## Selection from crystals that contain titanium by bulk modulus

Among 14 crystals that contain titanium, a crystal with a bulk modulus of 137 GPa, within 7 GPa, was sought. The bulk modulus was calculated for one candidate at a time with PET-OMat-S in UPET.

The formation energy of each candidate, taken from earlier calculations, is listed below.

\begin{tabular}{lr}
\hline
candidate & formation energy (eV/atom) \\
\hline
HfTiS4 (Pc) & -1.25 \\
TiCu2Ag (I-4m2) & 0.05 \\
Ti3SeS2 (P-6m2) & -1.35 \\
Zr2Ti3MoN6 (Cm) & -1.51 \\
HfTiSi2Ge2 (F222) & -0.43 \\
ZrTi3NbN5 (I4mm) & -1.58 \\
Ti3CoSi4 (Pm) & -0.57 \\
KTiH3 (cubic perovskite) & -0.07 \\
Ti3Zn (Pmm2) & -0.04 \\
Ti2VCr2N5 (Cm) & -1.10 \\
HfTi2C3 (Immm) & -0.87 \\
TiN (WC type) & -1.47 \\
Ti4NbCrN6 (P-3m1) & -1.42 \\
Ti4AlSiC2 (P-6m2) & -0.78 \\
\hline
\end{tabular}

Within crystals that contain titanium, earlier results link a higher formation energy to a lower bulk modulus in most cases. The candidates were chosen on this basis. The first candidate is TiN, with a bulk modulus of 260 GPa. The result is too high. The next candidate, HfTiSi2Ge2, has a higher formation energy (-0.43 eV/atom) and gives 122 GPa. A straight line through the last two points reaches the target at a formation energy of about -0.54 eV/atom. Among the candidates not yet calculated, Ti3CoSi4 (-0.57 eV/atom) is closest and yields 149 GPa. The search was stopped after three runs. According to the results so far and the rule used to select candidates, the sought crystal should have a formation energy in the range -0.57 eV/atom to -0.43 eV/atom. No untried candidate lies in this range, and the closest value obtained was 149 GPa, for Ti3CoSi4.